Which of 8 crystals of space group C222_1 has a minimum direct gap of 6.48 eV, within 0.20 eV? The minimum direct gap was calculated for one candidate at a time with r2SCAN in GPAW. The following table lists the volume per atom of each candidate, taken from earlier calculations.

| candidate | volume per atom (Å³) |
|---|---|
| K4ZnP2 | 31.244 |
| Zn2CdTe3 | 30.383 |
| K4ZnBi2 | 40.846 |
| AlPO4 | 14.538 |
| K4ZnSb2 | 38.865 |
| K4ZnAs2 | 33.297 |
| SnO2 | 22.556 |
| SiO2 | 14.891 |

For crystals of space group C222_1, earlier results indicate that the minimum direct gap is mostly smaller where the volume per atom is larger. The choice of candidates follows this tendency.

1. The first candidate is K4ZnBi2, whose minimum direct gap comes out as 0.91 eV.
2. The value lies below the target. SiO2, whose volume per atom is smaller at 14.891 Å³, is therefore calculated next and gives 6.38 eV.

This crystal meets the target within the tolerance and is the one sought.